### Matching a set band gap within a group of crystals of three elements

A band gap of 2.975 eV, within 0.200 eV, is sought among 12 crystals of three elements. Candidates are calculated one after another with SCAN0 in VASP. The calculations used structures relaxed beforehand with r2SCAN. The table lists the candidates with their known mean atomic mass.

```
candidate,structure,mean atomic mass (u)
NaInO2,I-42d,42.45
Al2GaAs3,P3m1,58.08
Al2InAs3,P3m1,65.59
TiZnF6,R-3,28.40
ReTeS,F-43m,115.29
NaInSe2,I-42d,73.94
MgTiO3,R3c,24.03
AlInAs2,P3m1,72.91
LiMgP,half-Heusler,20.74
Zn2CdSe3,P3m1,80.01
LiMgAs,half-Heusler,35.39
Al2BAs3,P3m1,48.26
```

Among crystals of three elements, a higher mean atomic mass mostly goes with a smaller band gap, according to earlier results. The search made use of this.

The search starts with Al2InAs3. The result is 2.458 eV. The result is too low. The next crystal, Al2GaAs3, has a lower mean atomic mass of 58.08 u. It yields 2.747 eV. A straight line through the two latest results points to a mean atomic mass near 52.16 u. Al2BAs3 has a mean atomic mass of 48.26 u, the closest among those left. The result is 1.959 eV. Al2BAs3 does not follow the rule of thumb. Its result lies further from the target. Other factors besides the mean atomic mass play a part. The search continues. Since the value is too low, we choose LiMgAs, whose mean atomic mass is lower, at 35.39 u. Its result is 2.873 eV. The crystal meets the condition. The search took four runs.